Finding the thickness of a film with (110) faces that gives MgZnTe2 (I-42d) the wanted mean nearest-neighbour distance

Using r2SCAN+rVV10 in the unnamed code, we look for the thickness of a film with (110) faces at which MgZnTe2 (I-42d) reaches a mean nearest-neighbour distance of 2.6260 Å, allowing 0.0020 Å either way. Runs can only be done at the following settings: 6.7, 11.1, 15.5 and 20 Å.

Our first run is at 20 Å, with a result of 2.6574 Å. With the first run at one end of the range and its value too high, the remaining choices all lie on one side. Running 11.1 Å gives 2.6423 Å. Right direction, but still short of the target. We continue to 6.7 Å and get 2.6252 Å. That meets the target: at 6.7 Å we get 2.6252 Å, close enough to 2.6260 Å. It took three runs in total.

For reference, this is the full list of runs, oldest first:

```
thickness (Å)  mean nearest-neighbour distance (Å)
20                                          2.6574
11.1                                        2.6423
6.7                                         2.6252
```